## Finding the biaxial strain in the (0001) plane at which LaRu3Si2 (P6/mmm) reaches the wanted density

I wanted to find the biaxial strain in the (0001) plane at which LaRu3Si2 (P6/mmm) has a density of 8.385 g/cm³ (tolerance 0.005 g/cm³), so I ran Quantum ESPRESSO with PBEsol at several settings. Of all the settings, only -1.2, 0, +1.2 and +2.4 % are open to me for runs.

The first calculation was at 0 %. It came out at 8.451 g/cm³. The last result was too high, and since stretching a crystal usually lowers its density, +1.2 % was the sensible next setting. That run gave 8.394 g/cm³. The last step went the right way but not far enough, so I went on to +2.4 %. It gave 8.382 g/cm³. That falls within the tolerance, so I did not need further runs. It took three runs in all.